Thickness of a film with (10-10) faces as a control on the density of states near the Fermi level of Ti2O (CdI2 type)

My aim in this section is to find the thickness of a film with (10-10) faces at which Ti2O (CdI2 type) attains a density of states near the Fermi level of 1.39 states/eV per atom, to within 0.02 states/eV per atom. The calculations were done with PBEsol, using GPAW. The available data are limited to the settings 7.7, 10.2, 12.8 and 15.3 Å.

The first run, at 12.8 Å, gives 1.02 states/eV per atom.

The value is below the target, and a single run does not show which way to go. A second calculation at 7.7 Å gives 1.39 states/eV per atom.

This lies within the tolerance of the target, so I end the search here, after two runs.